We look for a crystal among 9 crystals of four elements whose maximum zone-centre phonon frequency without LO shift is 727.5 cm⁻¹, within 20.0 cm⁻¹. The maximum zone-centre phonon frequency without LO shift is calculated with PBEsol, using the unnamed code, for one candidate after the other. For each candidate we already have the volume per atom from previous calculations:

| candidate | structure | volume per atom (Å³) |
|---|---|---|
| TaNbBi2O8 | P2 | 13.11 |
| NaLiAl2Se4 | C222_1 | 25.14 |
| La2ZnPd2Sn | Pc | 22.80 |
| CaLa2SiO6 | R-3 | 12.21 |
| Sr2NiCuP2 | P-6m2 | 19.68 |
| NiAgPd4Sn2 | Pmmm | 15.50 |
| Cu2AgPSe4 | I-42m | 21.20 |
| Al2GaInN4 | Pmm2 | 11.80 |
| AlIn2Cu3O6 | C2/m | 12.31 |

For crystals of four elements, a larger volume per atom has mostly gone together with a lower maximum zone-centre phonon frequency without LO shift in earlier results, and this helps us decide which candidate to try.

We begin with Sr2NiCuP2. Its maximum zone-centre phonon frequency without LO shift comes out as 310.6 cm⁻¹. Too low. The next choice is CaLa2SiO6, with a smaller volume per atom of 12.21 Å³, and it yields 719.1 cm⁻¹. That is close enough to 727.5 cm⁻¹, and the search among the crystals is complete.